Below, the pressure is varied for ZnSiN2 (P3m1) until its minimum direct gap lies within 0.01 eV of 1.36 eV. The calculations were done in CP2K 2026.2 with LDA. Keep in mind that runs exist for 0, 1.5, 3 and 4.5 GPa only.

A first calculation at 0 GPa yields 1.23 eV. With the first run at the edge of the range and its value too low, there is just one direction left. We continue with 3 GPa and obtain 1.32 eV. Drawing a straight line through the last two results, we expect the target at about 4.3 GPa. The run at 4.5 GPa, the nearest setting we can use, gives 1.36 eV. With this result the target of 1.36 eV is met, and the search ends.

The table below lists every run described above, in the order in which it was made.

```
pressure (GPa),minimum direct gap (eV)
0,1.23
3,1.32
4.5,1.36
```